## Search for a target bulk modulus among crystals of space group C222

The aim is to find which of 10 crystals of space group C222 has a bulk modulus of 145 GPa, within 6 GPa. The bulk modulus is calculated with PBEsol in VASP, one candidate at a time.

The following table summarizes the formation energy of the candidates, as obtained in earlier calculations.

| candidate | formation energy (eV/atom) |
|---|---|
| Ti2VGe6 | -0.43 |
| NbMo2Si6 | -0.60 |
| Al4GaInP6 | -0.48 |
| Ti2TaGe6 | -0.46 |
| Ga2InSb3 | -0.09 |
| Ti2NbGe6 | -0.50 |
| Ta2MoSi6 | -0.56 |
| ZrTi3O8 | -3.23 |
| Al6BiSbAs4 | -0.25 |
| WSi2O6 | -2.32 |

Among crystals of space group C222, a higher formation energy has mostly gone with a lower bulk modulus in earlier results, and the search makes use of this.

The search begins with Ta2MoSi6, and the calculation gives 205 GPa. Because the last result is too high, the search moves to a crystal with a higher formation energy, namely Ga2InSb3 (-0.09 eV/atom). The result is 48 GPa. Drawing a straight line through the two most recent results points to a formation energy near -0.38 eV/atom. Among the crystals left, Ti2VGe6, at -0.43 eV/atom, is nearest, and its result is 135 GPa. From the last two results, a linear estimate puts the target at a formation energy of about -0.47 eV/atom. The best match among the remaining candidates is Ti2TaGe6, with -0.46 eV/atom. It gives 142 GPa. This is close enough to the target of 145 GPa, and the search among the crystals ends here.